# Screening crystals that contain bismuth for a chosen formation energy

We have 14 crystals that contain bismuth, and we want the one whose formation energy comes to -1.421 eV/atom, give or take 0.090 eV/atom. Each candidate gets its own r2SCAN calculation in GPAW. Here is the mean atomic mass of each candidate, known before the search starts.

| candidate | structure | mean atomic mass (u) |
|---|---|---|
| NbPb2BiO6 | Amm2 | 81.23 |
| GeBiSbTe4 | I-4m2 | 130.54 |
| Ga3BiAs2 | I-4m2 | 94.67 |
| Sr2BiSb2P | Imma | 109.79 |
| CuBiBr4 | R-3m | 98.69 |
| K2AuBi | F-43m | 121.04 |
| BiO2 | fluorite | 80.33 |
| Ge2Bi2Te3S2 | Cm | 112.24 |
| MgBi2O6 | P4_2/mnm | 59.81 |
| BiPO4 | Cmcm | 50.66 |
| KSrNbBiO6 | F-43m | 52.46 |
| BiSbTe2S | Cm | 123.60 |
| GeBi2Te4 | I-4m2 | 143.00 |
| Y3BiCl12 | Im-3m | 56.32 |

Earlier results give a useful rule for crystals that contain bismuth: where the mean atomic mass is higher, the formation energy is mostly higher as well. We let this guide the choice.

We start with Ge2Bi2Te3S2, and its formation energy comes out as -0.124 eV/atom. Too high. MgBi2O6, whose mean atomic mass is 59.81 u, is lower in mean atomic mass and gives -1.404 eV/atom. This result is close enough to -1.421 eV/atom, which makes it the crystal we were after.